This search looks for the biaxial strain in the plane normal to [001] that gives Mo (bcc) a volume per atom of 15.86 Å³ ± 0.03 Å³. The runs are made with r2SCAN in the unnamed code. The available settings are limited to 0, +0.5, +1, +1.5, +2, +2.5 and +3 %.

The search starts at 0 %. The result is 15.64 Å³. So far the value is too low. It is known that stretching a crystal usually gives it more volume. This points to +1 % as the next setting. The result is 15.85 Å³. This is within the tolerance of the target. The search ends with two runs in total.